# Progress on finding the biaxial strain in the (0001) plane that gives ZnCd2Te2Se (P3m1) the wanted mean nearest-neighbour distance

The question for this part of the work was at what biaxial strain in the (0001) plane the mean nearest-neighbour distance of ZnCd2Te2Se (P3m1) comes to 2.634 Å, within 0.001 Å. We answered it with PBEsol calculations in Quantum ESPRESSO 7.5. The set of settings we were able to run comprises -0.75, 0, +0.75 and +1.5 % and nothing else.

The first run, at 0 %, gave 2.640 Å. Since stretching a crystal usually moves its atoms apart, and the value found so far was too high, the search shifted to -0.75 %, where the result was 2.634 Å. That is close enough to the target of 2.634 Å, and no further runs were needed.